This search seeks the shear strain between [11-20] and [1-100] for which AlGaO3 (R32) has a band gap of 3.927 eV, with a tolerance of 0.004 eV. Each run is a PBEsol calculation performed in Quantum ESPRESSO. Calculations are available only at the following settings: 0, +1.5, +3 and +4.5 %.

Starting at 0 %, one obtains 3.975 eV. The first run lay at the limit of the available settings, and its value is too high. Of the settings left, +3 % is taken next. The result is 3.926 eV. The result lies within the tolerance, so the search is concluded. An interpolation between runs places the exact value of 3.927 eV at approximately +2.94 %.